This search goes through 10 crystals of three elements to find one with an elastic constant C33 of 57.96 GPa, within 10.00 GPa. The elastic constant C33 is calculated with PET-OMat-S in UPET 0.3.1, one candidate at a time. Before we start, let's look at the volume per atom of each candidate, as found in earlier calculations.

```
candidate  structure  volume per atom (Å³)
Mn3Au3O8         R32                  13.3
HgPd2Se3       P-3m1                  22.0
Ga2IrRu       P4/mmm                  14.0
CaV2C2          P4mm                  16.1
Al7CuRu8      I4/mmm                  13.5
SrSi2Sn2       P-3m1                  27.1
Re2MoO9       P4/mmm                  13.7
Cr2TeSe        P-3m1                  21.4
TiAl2W        I4/mmm                  15.6
NiMoP2         P-3m1                  13.5
```

Earlier results for crystals of three elements show that those with a larger volume per atom mostly have a lower elastic constant C33. We can use this to guide the choice.

First on the list is Mn3Au3O8, which gives an elastic constant C33 of 125.18 GPa. That is too high, so next is a crystal with a larger volume per atom: TiAl2W, at 15.6 Å³. It gives 206.92 GPa. This time the rule of thumb did not hold: TiAl2W took us further from the target. Clearly the volume per atom is not the only factor, so we go on. Because the result is too high, we choose Cr2TeSe, whose volume per atom of 21.4 Å³ is larger. Its result is 84.60 GPa. A straight line through the last two results puts the target at a volume per atom of about 22.7 Å³. Among the crystals left, HgPd2Se3 comes nearest (22.0 Å³), and it gives 51.95 GPa. This crystal matches the target, which ends the search after four runs.